Finding the biaxial strain in the (001) plane at which ZrTaCo4Si4 (Cmmm) reaches a set in-plane stress

For ZrTaCo4Si4 (Cmmm), find the biaxial strain in the (001) plane at which the in-plane stress comes to -8.2 GPa within 0.7 GPa. Each run is a calculation with PBEsol in the unnamed plane-wave code. Results can be obtained for -1.6, -0.8, +0.8 and +1.6 %, and for no other settings.

A first calculation at -0.8 % yields -3.8 GPa. Known from physics: more stretching needs more tensile stress. With the current value too high, the search moves to -1.6 % and obtains -7.9 GPa. Since this lies within the tolerance of the target value, no further runs are needed.